Among 11 copper-doped crystals that contain zinc, we searched for one with a change in volume per atom of -0.973 %, within 0.040 %, calculating the change in volume per atom with PBEsol in VASP for one candidate at a time.

For each candidate, the distance to the site's neighbours had been obtained in earlier calculations. These values are shown below.

| candidate | crystal structure | defect | mean distance to neighbours (Å) |
|---|---|---|---|
| LiZn3 | P6_3/mmc | Cu-doped, cell of 24 atoms | 2.66 |
| SrZn2P2 | P-3m1 | Cu-doped, cell of 30 atoms | 2.41 |
| NaZnSb | P4/nmm | Cu-doped, cell of 24 atoms | 2.71 |
| ZnCd2Te2Se | Imm2 | Cu-doped, cell of 30 atoms | 2.50 |
| ZnPdP4 | Pc | Cu-doped, cell of 24 atoms | 2.53 |
| Zn3SeS2 | R3 | Cu-doped, cell of 24 atoms | 2.29 |
| MgZn5O6 | P3m1 | Cu-doped, cell of 36 atoms | 1.98 |
| Cs3ZnBr5 | I4/mcm | Cu-doped, cell of 36 atoms | 2.37 |
| Ti2ZnCdO6 | R3 | Cu-doped, cell of 40 atoms | 2.11 |
| MgZn2O3 | P3m1 | Cu-doped, cell of 24 atoms | 1.98 |
| Zn3SO6 | R3 | Cu-doped, cell of 40 atoms | 2.10 |

Candidates were chosen according to earlier findings for copper-doped crystals that contain zinc, in which a larger distance to the site's neighbours mostly accompanied a smaller change in volume per atom.

1. The first candidate was Cu-doped NaZnSb, with a calculated change in volume per atom of -1.527 %.
2. This result was too low, so a crystal with a smaller distance to the site's neighbours was taken next: Cu-doped SrZn2P2, with 2.41 Å, gave -0.892 %.
3. Drawing a straight line through the last two results gave an estimated distance to the site's neighbours of about 2.45 Å. The closest remaining candidate was Cu-doped ZnCd2Te2Se, with 2.50 Å, which gave -1.010 %.

This value fell within the tolerance, so the crystal was accepted and the search was concluded.